Biaxial strain in the (0001) plane as a route to a target volume per atom in BN (wurtzite)

Calculations with PET-OMAD-S in UPET are used to find the biaxial strain in the (0001) plane at which BN (wurtzite) has a volume per atom of 5.64 Å³. A deviation of up to 0.03 Å³ is accepted. The search is limited to the settings -2.4, -1.2, 0, +1.2 and +2.4 %, since runs are possible there and nowhere else.

At 0 %, the first value is 5.88 Å³. So far the result is too high. It is known that stretching a crystal usually gives it more volume. This points to -2.4 % as the next setting, which gives 5.62 Å³.

That meets the target within the tolerance, so the search finishes with two runs. Between the runs, the value would be exactly 5.64 Å³ at about -2.22 %, by interpolation.